The task was to find which of 12 crystals of three elements has an elastic constant C44 of 120 GPa, within 3 GPa. The elastic constant C44 was calculated for one candidate at a time with PBEsol in the unnamed code. Earlier calculations had given the following values of volume per atom for the candidates.

| candidate | structure | volume per atom (Å³) |
|---|---|---|
| AlFe2Mo | Heusler | 12.076 |
| Ta2RuN3 | P-62m | 10.871 |
| ThCs2F6 | P-62m | 18.913 |
| ZrNiSi4 | R-3m | 15.411 |
| In2Ni3Ag | P-6m2 | 16.312 |
| Co2AuSn | P4/mmm | 14.033 |
| Ge3Sn3N8 | P-6 | 14.210 |
| InPd6Sn | Fm-3m | 15.658 |
| Sr3MgO4 | P4/mmm | 15.346 |
| Ta2NbW5 | I4/mmm | 16.276 |
| CdSiAs2 | I-42d | 23.651 |
| Sc2AlN3 | P4/mmm | 10.341 |

Among crystals of three elements, earlier data showed volume per atom and elastic constant C44 mostly moving in opposite directions: a larger volume per atom usually meant a lower elastic constant C44. Candidates were picked accordingly.

1. Ta2NbW5 was calculated first. Its elastic constant C44 came out at 108 GPa.
2. With the result too low, the search moved to a smaller volume per atom: Sr3MgO4 (15.346 Å³), which gave 57 GPa.
3. Against expectation from the volume per atom, the result for Sr3MgO4 moved away from the target. The search was continued. Since the value fell short of the target, Sc2AlN3 was chosen for its smaller volume per atom of 10.341 Å³. The result was 187 GPa.
4. A straight-line estimate through the two latest results pointed to a volume per atom near 12.921 Å³. Among the candidates left, AlFe2Mo (12.076 Å³) was closest. Its result was 122 GPa.

This crystal matched the requirement, and the search ended after four runs.